**Which biaxial strain in the (11-20) plane gives Cs3Sb2Cl9 (P321) the required effective hole mass**

We search for the biaxial strain in the (11-20) plane that brings the effective hole mass of Cs3Sb2Cl9 (P321) to 0.946 mₑ within 0.004 mₑ, using BLYP in SIESTA. These calculations use structures previously relaxed with PBE. The available runs cover -2.25, -1.5, -0.75 and 0 % and no settings in between.

At -1.5 %, the first run yields 0.958 mₑ. That is too high, and one run does not show which way to go, so the second run uses 0 %. It gives 1.033 mₑ. That moves away from the target, so we switch to -2.25 % on the other side and get 0.948 mₑ. That result meets the tolerance, and the search ends after three runs.